Using PBEsol in CP2K, the electron affinity of 8 films that contain phosphorus is calculated one candidate at a time until one lies within 0.030 eV of 4.545 eV. The crystal structures were relaxed beforehand with PBE.

Values of the band gap for all candidates were available from earlier calculations and are collected below.

| candidate | crystal structure | film | band gap (eV) |
|---|---|---|---|
| InBP2(11-20) | P3m1 | 3.7 Å | 0.859 |
| InP(110) | zinc blende | 6.3 Å | 0.661 |
| Ga3SbAsP(010) | Cm | 6.2 Å | 0.191 |
| Na3PSe4(001) | P-42_1c | 11.2 Å | 1.437 |
| Al3Ga2As3P2(100) | Imm2 | 8.0 Å | 1.155 |
| In2AsP(110) | I-42d | 8.6 Å | 0.966 |
| Al3GaPN3(11-20) | P3m1 | 8.2 Å | 0.979 |
| AlIn4P5(11-20) | R3m | 4.1 Å | 1.915 |

For films that contain phosphorus, earlier results indicate that the electron affinity is mostly smaller where the band gap is larger. The choice of candidates follows this. For the first candidate, In2AsP(110), the electron affinity comes out as 4.061 eV. Being below the target, this calls for a smaller band gap. Ga3SbAsP(010), at 0.191 eV, gives 4.762 eV. The result exceeds the target. The next candidate therefore has a larger band gap: InP(110) (0.661 eV), which gives 4.715 eV. This lies above the target. With its larger band gap of 0.859 eV, InBP2(11-20) is calculated next and gives 4.559 eV. This crystal satisfies the tolerance and is the one looked for, and the search concludes after four runs.